We search 9 films with (11-20) faces for a net spin moment per atom of 0.261 μB, within 0.050 μB, with one PBEsol calculation in the unnamed code per candidate. Earlier calculations give the following values of mean nearest-neighbour distance for the candidates.

```
candidate          crystal structure   film  mean nearest-neighbour distance (Å)
Co3Ni2Ru(11-20)                 P3m1  7.6 Å                                2.381
CoCuAg(11-20)                   P3m1  6.6 Å                                2.442
MnCoSn(11-20)               P6_3/mmc  4.3 Å                                2.506
CoNiCu4(11-20)                  R-3m  3.8 Å                                2.349
MgMnMo2N4(11-20)               P-3m1  7.1 Å                                2.018
Mn2NiAuSb2(11-20)                R3m  4.3 Å                                2.458
FeCo5(11-20)                   P-6m2  4.9 Å                                2.351
Co2NiPd(11-20)                  R-3m  3.8 Å                                2.343
TiCrCN(11-20)                    R3m  4.4 Å                                1.944
```

Among films with (11-20) faces, a larger mean nearest-neighbour distance has mostly gone with a larger net spin moment per atom in earlier results. The choice is guided by this.

We start with Co2NiPd(11-20), whose net spin moment per atom comes out as 1.178 μB. Since the result is too high, we turn to a smaller mean nearest-neighbour distance and take MgMnMo2N4(11-20) (2.018 Å). It gives 0.305 μB. The search therefore ends here, with this crystal as the one sought.